## Finding the pressure at which NaMgAs (P4/nmm) reaches a target mean nearest-neighbour distance

Goal: find the pressure that gives NaMgAs (P4/nmm) a mean nearest-neighbour distance of 2.7651 Å, to within 0.0020 Å. Method: PBEsol in VASP. Only 0, 0.5, 1 and 2 GPa can be used as settings.

Starting at 0 GPa gives 2.7752 Å. The current result is too high. We know that pressure usually brings the atoms closer together. So we move to 1 GPa. The result there is 2.7530 Å. The linear estimate from the last two runs is about 0.45 GPa. We take 0.5 GPa, the closest available setting. The result is 2.7639 Å. Close enough. The search stops after three runs.